To find a minimum direct gap of 1.02 eV, within 0.08 eV, among 12 crystals that contain indium, I ran LDA calculations in CP2K for one candidate after another.

The mean nearest-neighbour distance of each candidate is known from earlier calculations and is listed below.

```
candidate   structure  mean nearest-neighbour distance (Å)
AlInCu2O4       P-3m1                                1.883
Al2InN3          Immm                                2.030
Ga2In2Se3S       P3m1                                2.510
InAlN2         Pca2_1                                1.939
In2SeS            R3m                                2.567
YIn4N5           I4/m                                2.270
YScIn2N4           Cm                                2.265
GaInB2N4           Pm                                1.611
YGa2InO6           R3                                2.025
In8Se7S            Pm                                2.606
ScIn3N4         Pm-3m                                2.293
GaInCu2O4        R-3m                                1.889
```

Among crystals that contain indium, a larger mean nearest-neighbour distance has generally gone together with a smaller minimum direct gap in earlier results. The selection here is guided accordingly.

Starting with YScIn2N4, the result is 1.38 eV. Since the result is above the target, I chose a crystal with a larger mean nearest-neighbour distance, namely Ga2In2Se3S (2.510 Å), which gave 0.35 eV. A linear estimate from the last two points places the target near a mean nearest-neighbour distance of 2.351 Å. The closest remaining candidate is ScIn3N4, at 2.293 Å, which yielded 0.89 eV. A linear estimate from the last two results points to a mean nearest-neighbour distance near 2.241 Å. The closest remaining candidate is YIn4N5, at 2.270 Å, which gives 0.96 eV. That matches the target of 1.02 eV, so this crystal is the one looked for.